Searching crystals that contain yttrium for a wanted band gap

The task is to find, among 12 crystals that contain yttrium, a crystal whose band gap is 3.645 eV to within 0.200 eV. The band gap is computed with r2SCAN in GPAW 26.7.0, one crystal after another.

Earlier calculations give the formation energy of each candidate, as listed in the table below.

| candidate | structure | formation energy (eV/atom) |
|---|---|---|
| NaYCo4O8 | F-43m | −1.7690 |
| LaLu2YO6 | P4/mmm | −3.2241 |
| Na3YCl6 | Fm-3m | −2.1669 |
| Na3YBr6 | Fm-3m | −1.9080 |
| YInAu2 | Heusler | −0.8034 |
| YAgTeS | Pmm2 | −1.2590 |
| Y4HfN5 | I4/m | −1.9904 |
| Li3YBr6 | Fm-3m | −1.7671 |
| LuYZrTa | Pmm2 | 0.2300 |
| YScN2 | C2/m | −2.0266 |
| LaY5Al2O12 | Cm | −3.7175 |
| LuYAl2O6 | R3 | −3.3810 |

Among crystals that contain yttrium, a higher formation energy has so far mostly gone with a smaller band gap. This guides the choice of the next candidate.

1. Our first candidate, LuYZrTa, gives 0.000 eV.
2. With the value too low, the next choice is Li3YBr6, which has a lower formation energy of −1.7671 eV/atom and gives 3.737 eV.

So this is the crystal we were looking for.